Searching crystals of space group Pmm2 for a target net spin moment per atom

Which of 11 crystals of space group Pmm2 has a net spin moment per atom of 0.89 μB, within 0.04 μB? We calculate the net spin moment per atom one candidate at a time with PBE in FLEUR MaX-R8.1.

For each candidate, the density of states near the Fermi level from earlier calculations is as follows.

| candidate | DOS within 0.2 eV of the Fermi level (states/eV per atom) |
|---|---|
| CoNiPd2 | 1.094 |
| Co2NiPd | 1.045 |
| Zr2HfVN4 | 0.440 |
| ZnFeNiAu | 0.896 |
| MnNi4Pt2Ru | 1.264 |
| Co2NiAg | 1.173 |
| FeCoNi2 | 1.030 |
| CoNiSi2 | 0.368 |
| CoNiSn2 | 0.571 |
| Co2NiRu | 1.223 |
| TaCo2Ni | 0.845 |

Past results for crystals of space group Pmm2 point the way: a higher density of states near the Fermi level has mostly come with a larger net spin moment per atom, and the choice follows from that. First up is TaCo2Ni, with a net spin moment per atom of 0.56 μB. Below the target. CoNiPd2 has a higher density of states near the Fermi level, 1.094 states/eV per atom, and gives 0.82 μB. Drawing a straight line through the last two points, the target should sit at a density of states near the Fermi level near 1.161 states/eV per atom. The closest remaining candidate is Co2NiAg at 1.173 states/eV per atom, which gives 1.01 μB. The search stops here without a match. Going by the results so far and the rule that guided the search, the crystal we are after should have a density of states near the Fermi level between 1.094 states/eV per atom and 1.173 states/eV per atom, but none of the candidates not yet tried falls in that range. The closest result came from CoNiPd2, at 0.82 μB. This took three runs in total.